Finding the biaxial strain in the (100) plane at which Zn2GaCuTe4 (I-42m) reaches a given mean nearest-neighbour distance

In this exercise, the biaxial strain in the (100) plane is varied until the mean nearest-neighbour distance of Zn2GaCuTe4 (I-42m) equals 2.583 Å within 0.001 Å. The values are calculated with PBEsol using the unnamed plane-wave code. Runs may be carried out at -1.6, -0.8, 0, +0.8 and +1.6 %, and at no other settings.

At 0 %, the initial run gives 2.578 Å. Because stretching a crystal usually moves its atoms apart, a result that is too low tells us on which side of the current setting to look. The next run uses +0.8 % and yields 2.584 Å.

This agrees with the target within the tolerance, and the search concludes. For reference, interpolation between the runs gives about +0.667 % as the setting for exactly 2.583 Å.